At which share of Sb replaced by As does the lattice parameter c of Al3GaSb4 (Pm) reach 7.14 Å, within 0.03 Å? Calculations with r2SCAN in VASP answer this. Calculations are available only at 0, 25, 50, 75 and 100 %.

The first result, at 75 %, is 7.08 Å. The value is too low. With one run the direction is unknown, so a second is made at 25 %, giving 7.38 Å. Since the results at 25 % and 75 % bracket the target, 50 % is tried next and gives 7.23 Å. No setting meets the target of 7.14 Å. It lies between the results for 50 % and 75 %, and the closer of these is 75 % with 7.08 Å. Linear interpolation places the target near 65 %.